At what pressure would the density of Zr2Si3Sn2C3 (P3m1) reach 5.63 g/cm³, within 0.02 g/cm³? Calculations with PET-OMAD-S in UPET 0.3.1 were used to find out. Only a fixed set of settings was available for the simulations: 0, 2, 4 and 6 GPa.

The initial run was made at 0 GPa and gave 5.57 g/cm³. With the current value too low, the search drew on a basic fact: pressure raises the density. Following it, the next run was made at 4 GPa and gave 5.74 g/cm³. According to a linear estimate from the last two points, the target lay at about 1.4 GPa. The run at 2 GPa, the nearest setting, gave 5.66 g/cm³. No setting hit the mark. The neighbours 0 GPa and 2 GPa bracketed 5.63 g/cm³, yet both missed by more than the tolerance allowed. Of the two, 2 GPa came closest, with 5.66 g/cm³, and a straight line through both results crossed the target near 1.3 GPa.